**Screen of crystals that contain aluminium by minimum direct gap**

Using HSE06+D3(BJ) in VASP, the minimum direct gap is calculated candidate by candidate until one of the 14 crystals that contain aluminium comes within 0.070 eV of 1.278 eV. All structures were first relaxed with PBEsol, and these relaxed structures were used here.

The following table lists the known mean atomic mass of each candidate.

| candidate | mean atomic mass (u) |
|---|---|
| AlIn4As3P2 (C2) | 77 |
| InAlSb2 (R3m) | 96 |
| AlGaSbAs (R3m) | 73 |
| Ga3AlAs4 (P3m1) | 67 |
| Al4GaSb5 (Imm2) | 79 |
| Al2AsP (P3m1) | 40 |
| AlInO3 (R3c) | 38 |
| Al3InAs4 (R3m) | 62 |
| Al3BAs4 (R3m) | 49 |
| Al3GaSbAs3 (Ima2) | 62 |
| Al2Ga3InSb6 (P3m1) | 92 |
| Al2Ga3InP6 (P3m1) | 47 |
| AlBAsN (R3m) | 32 |
| GaAl3As4 (R3m) | 56 |

Within crystals that contain aluminium, earlier results point to a smaller minimum direct gap for those with a higher mean atomic mass, in most cases. This serves as a guide in the search.

1. A first calculation for Al2Ga3InP6 yields a minimum direct gap of 2.159 eV.
2. The result exceeds the target. Moving to a higher mean atomic mass, the next candidate is Al3InAs4 (62 u), which gives 1.819 eV.
3. Drawing a straight line through the last two points, the target lies near a mean atomic mass of 86 u. The closest candidate left is Al2Ga3InSb6, at 92 u, with a result of 0.710 eV.
4. The last two results, joined by a straight line, point to a mean atomic mass near 77 u. Next is AlIn4As3P2, whose mean atomic mass of 77 u is the closest remaining. The result is 1.273 eV.

Here the search is complete. This is the crystal that matches 1.278 eV.